We want the shear strain between [110] and [001] at which Si (diamond) has a minimum direct gap of 2.34 eV, give or take 0.03 eV. The runs below use r2SCAN in VASP 6.6.1. The choice is limited to 0, +1.8, +3.6 and +5.4 %, so any answer has to be one of those.

At +5.4 % the result is 2.08 eV. The first run already used the setting at the end of the range, and the value came out too low. That leaves only the settings on one side to try, so the next run was +1.8 %. It gave 2.55 eV. Drawing a straight line through the last two points puts the target near +3.4 %. The closest setting I can use is +3.6 %, and it gives 2.32 eV. That is within the tolerance, so the search stops here.